Finding a target Debye temperature among crystals that contain zirconium

Out of 12 crystals that contain zirconium, we look for a crystal whose Debye temperature comes to 516.39 K, allowing 10.00 K. Its Debye temperature is computed candidate by candidate with PET-OMat-S in UPET.

Earlier calculations give the volume per atom of each candidate, and these values are listed in the table below.

```
candidate,structure,volume per atom (Å³)
Cs2ZrNi3F12,R-3m,17.091
Zr2TaNbC2N2,Pm,11.811
ZrHf2TiVN5,Imm2,10.908
ZrTi3Nb2N6,P3m1,10.510
BaZrO3,cubic perovskite,15.188
ZrTaIr2Si2,Pmn2_1,15.542
Zr2VC3,Immm,11.714
Zr2VCN2,P3m1,11.237
Zr2NbWC4,C2/m,11.849
Ba2Mg3ZrHfCo2,Pm,25.272
ZrV2H4,I4_1/a,8.384
ZrNiSi4,R-3m,15.878
```

Since earlier results for crystals that contain zirconium show that a larger volume per atom mostly goes with a lower Debye temperature, the volume per atom of each candidate serves as a guide in choosing which one to try.

1. For the first candidate, ZrTaIr2Si2, the Debye temperature is found to be 372.11 K.
2. That result is too low, so a crystal with a smaller volume per atom comes next: Zr2VCN2, whose volume per atom is 11.237 Å³. It gives 687.26 K.
3. If the last two results are joined by a straight line, the target falls at a volume per atom of about 13.571 Å³. The nearest candidate still available is BaZrO3, at 15.188 Å³, with a result of 518.77 K.

For BaZrO3 we obtain 518.77 K, close enough to 516.39 K, so the search is complete after three runs.